10 crystals of space group C2/m are candidates. Goal: effective electron mass 0.30 mₑ within 0.03 mₑ. The effective electron mass of each is computed in turn with PBEsol in VASP 6.6.1. Previously calculated band gaps of the candidates are as follows.

```
candidate   band gap (eV)
La2Si2O7              4.6
Mg4ZrSiO8             3.1
GaSbO4                1.3
TiO2                  2.8
LiCo2AuO4             0.4
LaTaSn2O6             1.5
NaLi3O4               2.0
K4AgAuAs2             1.0
Sr2SiCN4              1.5
Ba2GeSnF12            5.2
```

Guide for the choice: in earlier results on crystals of space group C2/m, those with a larger band gap mostly had a larger effective electron mass.

First candidate: La2Si2O7. Its effective electron mass is 0.61 mₑ.

Too high. Next is Mg4ZrSiO8, with the smaller band gap of 3.1 eV, giving 0.48 mₑ.

The last two results, joined by a straight line, place the target near a band gap of 1.0 eV. K4AgAuAs2, with 1.0 eV, is closest of those left. Result: 0.31 mₑ.

This crystal satisfies the search for 0.30 mₑ. Total: three runs.